Setting the ionisation energy of TlI (single layer) by varying the biaxial strain in its plane

We search for the biaxial strain in its plane at which the ionisation energy of TlI (single layer) equals 6.494 eV within 0.020 eV, using PBE0@PBE in GPAW 26.7.0. The geometries are those obtained by relaxing each crystal with r2SCAN. Runs can only be done at 0, +1.5, +3 and +4.5 %. Nothing in between is available.

We start at 0 % and obtain 6.130 eV. Run 1 was at an end of the available range. The value was too low. The search continues on the one remaining side. Setting +3 % gives 6.391 eV. A straight line through the last two runs reaches the target at about +4.2 %. The nearest available setting is +4.5 %, which gives 6.497 eV. The target of 6.494 eV is met within the tolerance, and the search finishes after three runs.

Below, the runs discussed above are listed in the sequence in which they were performed.

```
strain (%)  ionisation energy (eV)
0                            6.130
3                            6.391
4.5                          6.497
```